Which of 11 crystals that contain cadmium has a density of states near the Fermi level of 0.31 states/eV per atom, within 0.02 states/eV per atom? The density of states near the Fermi level is calculated with SCAN in VASP, one candidate at a time. Before these calculations, all structures were relaxed with PBEsol. Known values of mean atomic mass for all candidates are as follows.

```
candidate  structure  mean atomic mass (u)
GaCdAgPt       F-43m                   121
Cd3SnS4         Cmmm                    73
CdHg2         I4/mmm                   171
Cd4CuAs3       P-6m2                    92
Cd2FeAgO4       P2/m                    57
CaCdO2        P4/mmm                    46
Li2Cd2PN         R3m                    47
CdCo         WC type                    86
Cr6CdGe         Pm-3                    62
CdAg2         I4/mmm                   109
VCdO3           P4mm                    42
```

Guiding the choice here is a trend from earlier results for crystals that contain cadmium, in which a higher mean atomic mass mostly comes with a higher density of states near the Fermi level. The search begins with CaCdO2, which gives 0.07 states/eV per atom. Since the result is too low, Cd4CuAs3 is chosen for its higher mean atomic mass (92 u). It gives 0.30 states/eV per atom. That value lies within the tolerance, and the search among crystals ends here after two runs.